The question was which of 17 crystals that contain niobium would reach a formation energy of -0.8264 eV/atom, to within 0.1000 eV/atom. To answer it, the formation energy was calculated for one candidate after another with PBEsol, using the unnamed plane-wave code.

The table below lists the mean nearest-neighbour distance of each candidate, taken from earlier calculations.

| candidate | mean nearest-neighbour distance (Å) |
|---|---|
| Hf2Ta3NbN6 (P-6m2) | 2.197 |
| TaNbMoC2 (R3m) | 2.145 |
| NbVN (P3m1) | 2.045 |
| NaLiTaNbO6 (R3) | 1.969 |
| NbRu2 (I4/mmm) | 2.616 |
| Ta8Nb2Si5 (C2/m) | 2.545 |
| Nb4CN3 (Fmm2) | 2.213 |
| Hf2TaNb2C5 (R3m) | 2.241 |
| HfTa2Nb2N5 (I4/mmm) | 2.174 |
| Ba2ZrNbO6 (P4/mmm) | 2.218 |
| Ti2NbC3 (P-3m1) | 2.168 |
| Li4TaNb2BiO12 (R3) | 1.950 |
| Nb2Pd (P4/nmm) | 2.731 |
| Ba2LaNbO6 (Fm-3m) | 2.236 |
| NbVIr2O8 (Immm) | 1.960 |
| Ta3NbC2 (P3m1) | 2.178 |
| NbGa6W2 (C222) | 2.615 |

Earlier results for crystals that contain niobium showed that those with a larger mean nearest-neighbour distance mostly had a higher formation energy, and this was used to guide the choice of candidates.

For the first candidate, NbRu2, the formation energy was -0.0340 eV/atom. Because the result was too high, the search turned to a smaller mean nearest-neighbour distance. Ta8Nb2Si5, with a mean nearest-neighbour distance of 2.545 Å, gave -0.0322 eV/atom. Against the rule of thumb, Ta8Nb2Si5 took the result further from the target. The mean nearest-neighbour distance was clearly not the only thing that counted, and the search went on. Since the result was above the target, I moved to a smaller mean nearest-neighbour distance and took Hf2TaNb2C5 (2.241 Å). This gave -0.8159 eV/atom. This identified the crystal that had been sought, so no more candidates were checked.